The question is which strain along [100] under uniaxial stress brings the transverse strain of Ga3In2As3N2 (Imm2) to 0.29 %, within 0.03 %. Calculations with PET-MAD-S 1.6 in UPET answer it. Runs are possible only at -1, -0.5, +0.5 and +1 %.

Starting at +0.5 % yields −0.15 %.

The value so far is too low. It is known that a crystal that is stretched in one direction usually shrinks across it. This points to −1 %. The run there gave 0.29 %.

This is within the tolerance. The search ends.